### Search over biaxial strain in the (10-10) plane for a chosen strain normal to the plane of RbGeI3 (R3m)

At what biaxial strain in the (10-10) plane does the strain normal to the plane of RbGeI3 (R3m) come to 1.2 % within 0.2 %? I determined this with PBEsol calculations in GPAW. The available runs cover -3, -1.5, +1.5 and +3 % and nothing in between.

The run at -3 % comes out at 2.5 %.

With the value too high, I used what is known from physics: a crystal that is stretched in a plane usually gets thinner across it. That pointed me to -1.5 %, and the run gave 1.2 %. That is close enough, so no further runs were needed.